## HfTi3O8 (Cm): locating the biaxial strain in the (001) plane that yields a chosen minimum direct gap

The question is at which biaxial strain in the (001) plane the minimum direct gap of HfTi3O8 (Cm) reaches 2.730 eV, within 0.020 eV. Calculations with PBE in VASP 6.6.1 are used to answer it. The accessible settings are limited to -2.25, -1.5, -0.75 and 0 %, and the answer is therefore confined to these values.

At 0 %, the result was 2.567 eV. Because the first run was made at the extreme setting and its result was too low, the search can proceed in one direction only. The run at -0.75 % followed and gave 2.735 eV. This result falls within the accepted tolerance around the target of 2.730 eV. No further setting was tested.